The task is to find the pressure that brings the density of Cu2Te (antifluorite) to 7.16 g/cm³, within 0.04 g/cm³. Each run is a PBE calculation in GPAW. Only the settings 0, 3, 6 and 9 GPa are open to us.

The search starts at 6 GPa, which gives 7.72 g/cm³. At this point the value is too high. A known fact helps here: pressure raises the density. It points the search toward 0 GPa. The value for 0 GPa is 7.19 g/cm³. With 7.19 g/cm³ at 0 GPa, the target of 7.16 g/cm³ is met. The search ends after two runs.